# Selecting from crystals of three elements by band gap

Question: which of 17 crystals of three elements has a band gap of 1.14 eV, within 0.20 eV? The band gap is calculated one candidate at a time with mBJ in VASP 6.6.1. All geometries come from a prior relaxation with r2SCAN.

Known mean atomic mass of each candidate:

\begin{tabular}{lrr}
\hline
candidate & structure & mean atomic mass (u) \\
\hline
CdPb2Te3 & P-3m1 & 151.6 \\
Si5GeN8 & Pm & 23.2 \\
InCuSe2 & I-42d & 84.1 \\
SrZrO3 & P4mm & 45.4 \\
MgZnO2 & I4\_1/amd & 30.4 \\
Ta2Pb3O8 & C2 & 85.5 \\
Ba2Bi2O5 & P2\_1/c & 85.8 \\
YAl2N3 & C2/c & 30.8 \\
Ti3SnO8 & C2/m & 32.5 \\
Si3Ge3N8 & Pm & 29.6 \\
Y2Si2O7 & Fd-3m & 31.5 \\
ZnHgSe2 & Pmn2\_1 & 106.0 \\
LaScO3 & P3m1 & 46.4 \\
Ta3NbN4 & C2 & 86.5 \\
GeSn2N4 & P2\_1/m & 52.3 \\
CaSeO4 & Cmcm & 30.5 \\
Si4SnC5 & I-4m2 & 29.1 \\
\hline
\end{tabular}

Earlier results for crystals of three elements show that those with a higher mean atomic mass mostly have a smaller band gap. This guides the choice of the next candidate. The first candidate is Ba2Bi2O5. Its band gap comes out as 2.77 eV. Too high, so a crystal with a higher mean atomic mass is next: ZnHgSe2 (mean atomic mass 106.0 u). It gives 1.07 eV. This crystal is the one that was looked for, and the search ends.